## Picking a crystal by its formation energy from among crystals of space group P3m1 that contain sulfur

The task: find among 10 crystals of space group P3m1 that contain sulfur one whose formation energy is -0.6277 eV/atom, within 0.0300 eV/atom. I worked through the candidates one at a time with PBE in VASP. The table gives the mean atomic mass of each candidate, which I knew beforehand:

```
candidate	mean atomic mass (u)
Cd8Te3SeS4	93
NaLiSeS	35
Zn8Te3SeS4	70
Hg8Te3SeS4	137
Mg3Zn3TeS5	46
ZnHg2PbTe2S2	124
Mg3SeS2	36
Mn2BeSeS2	44
KLiSO	24
HgPbS2	118
```

To pick the next candidate, I leaned on a pattern seen in earlier results for crystals of space group P3m1 that contain sulfur: where the mean atomic mass is higher, the formation energy is mostly higher as well. First up is Mg3Zn3TeS5, with a formation energy of -1.0107 eV/atom. Falling short of the target, I turned to a crystal with a higher mean atomic mass, Cd8Te3SeS4 at 93 u. It gives -0.5251 eV/atom. A straight line through the last two results puts the target at a mean atomic mass of about 83 u. Of the remaining candidates, Zn8Te3SeS4 comes nearest (70 u), and it gives -0.5956 eV/atom. The window I ended up with runs from 46 u to 70 u. That is where the mean atomic mass of the crystal I wanted ought to fall, given the rule I followed and the numbers from three runs. But none of the candidates I had yet to try has a mean atomic mass inside it. The closest was Zn8Te3SeS4, at -0.5956 eV/atom.